Picking a crystal from crystals of space group I-4 to match a set mean nearest-neighbour distance

Here I look among 10 crystals of space group I-4 for one with a mean nearest-neighbour distance of 1.97 Å within 0.04 Å, calculating each candidate in turn with MACE-MPA-0 in MACE 0.3.16.

The mean atomic mass of each candidate is already known and listed below.

| candidate | mean atomic mass (u) |
|---|---|
| AgPbBO4 | 55.70 |
| Ga2CdTe4 | 108.89 |
| MgAg2SiO4 | 41.52 |
| HfWS4 | 81.76 |
| ZnAl2Se4 | 62.18 |
| Ga2CdS4 | 54.30 |
| Lu4GeSnTe2 | 143.30 |
| Ga2CdSe4 | 81.11 |
| GaPO4 | 27.45 |
| CrAgMoBiO8 | 49.40 |

In earlier results for crystals of space group I-4, the mean nearest-neighbour distance is mostly larger when the mean atomic mass is higher. This tells me which candidate to try.

My first choice is GaPO4, which gives 1.60 Å. To bring the value up I need a higher mean atomic mass, so I calculate AgPbBO4 (55.70 u) and find 1.70 Å. Linear estimate: a mean atomic mass of about 131.98 u. Among the remaining crystals Lu4GeSnTe2 is closest, with 143.30 u, and I find 2.82 Å. I draw a straight line through the last two results. It meets the target at a mean atomic mass near 76.82 u, so I take Ga2CdSe4, with 81.11 u, and get 2.49 Å. To bring the value down I need a lower mean atomic mass, so I calculate ZnAl2Se4 (62.18 u) and find 2.43 Å. Result of the search: none. With the rule I applied and the values obtained in five runs, the wanted mean atomic mass should be between 55.70 u and 62.18 u. I checked the untried candidates, and none of them has a mean atomic mass in that range. The nearest of the computed results belongs to AgPbBO4, at 1.70 Å.